### Locating a required effective electron mass among crystals of four elements

Calculations with PBE in VASP 6.6.1 are used to find which of 12 crystals of four elements has an effective electron mass of 0.609 mₑ to within 0.020 mₑ, treating one candidate at a time.

For each candidate, the band gap has already been calculated. The values are as follows.

| candidate | structure | band gap (eV) |
|---|---|---|
| YAl6InO12 | P1 | 3.43 |
| ZrHfSn2O8 | Cmm2 | 2.42 |
| Li16Nb2N8O | R-3 | 3.45 |
| Cs2SrPbCl6 | P4/mmm | 2.80 |
| HfSi2SnO8 | I-4m2 | 2.65 |
| LuAl2BiO6 | R32 | 2.61 |
| CaSc2SnO6 | R3 | 3.43 |
| Li2ZrTeO6 | R3 | 2.82 |
| MgZnSn4O10 | Amm2 | 1.24 |
| Al2GaBP4 | Cm | 0.38 |
| SrHfAl6O12 | C2 | 3.37 |
| AlGa5As5P | Pm | 0.55 |

The choice of the next candidate is guided by earlier results for crystals of four elements, in which a larger band gap is mostly accompanied by a larger effective electron mass.

The first candidate is ZrHfSn2O8, with a calculated effective electron mass of 0.424 mₑ. As the value is too low, a candidate with a larger band gap is selected, namely SrHfAl6O12, with 3.37 eV. Its result is 0.621 mₑ. With this result inside the tolerance, the search identifies this crystal as the one sought.